The aim is to find the biaxial strain in the (110) plane at which SrTiO3 (cubic perovskite) has a density of 5.244 g/cm³ within 0.010 g/cm³, using PBE calculations in Quantum ESPRESSO 7.5. Runs are available only at -3.6, -2.4, -1.2 and 0 %.

A first calculation at 0 % yields 4.988 g/cm³. The last result is too low. Given that stretching a crystal usually lowers its density, the search continues with -2.4 %. The result there is 5.158 g/cm³. The last two results, joined by a straight line, point to about -3.6 %. We run the nearest available setting, -3.6 %, and obtain 5.245 g/cm³. The result matches the target of 5.244 g/cm³ within the tolerance, so the search stops after three runs.